Searching crystals that contain tungsten for a given volume per atom

The question is which of 10 crystals that contain tungsten has a volume per atom of 16.29 Å³, within 0.30 Å³. To answer it, the volume per atom is calculated with PBE in VASP, one candidate after the other.

The table below lists the mean atomic mass of each candidate, which is already known.

```json
[
  {"candidate": "HfWSe8", "structure": "P422", "mean atomic mass (u)": 99.41},
  {"candidate": "WMoO6", "structure": "P2_1/m", "mean atomic mass (u)": 46.97},
  {"candidate": "TaW2Mo", "structure": "P2/m", "mean atomic mass (u)": 161.15},
  {"candidate": "TiNb3Ru5W", "structure": "Pm", "mean atomic mass (u)": 101.58},
  {"candidate": "V7WCN5", "structure": "Amm2", "mean atomic mass (u)": 44.46},
  {"candidate": "Nb3W4", "structure": "Cm", "mean atomic mass (u)": 144.87},
  {"candidate": "TaW3CN3", "structure": "P3m1", "mean atomic mass (u)": 98.31},
  {"candidate": "Ti3WCN3", "structure": "P3m1", "mean atomic mass (u)": 47.68},
  {"candidate": "WPbO4", "structure": "I4_1/a", "mean atomic mass (u)": 75.84},
  {"candidate": "WP", "structure": "wurtzite", "mean atomic mass (u)": 107.41}
]
```

Within crystals that contain tungsten, those with a higher mean atomic mass have mostly shown a larger volume per atom in earlier results, and this guides the search.

The search begins with TaW3CN3. Its volume per atom is 10.53 Å³.

This is too low, so a crystal with a higher mean atomic mass is tried next: TaW2Mo, whose mean atomic mass is 161.15 u. It gives 16.38 Å³.

This crystal is the one that was looked for, and the search ends here.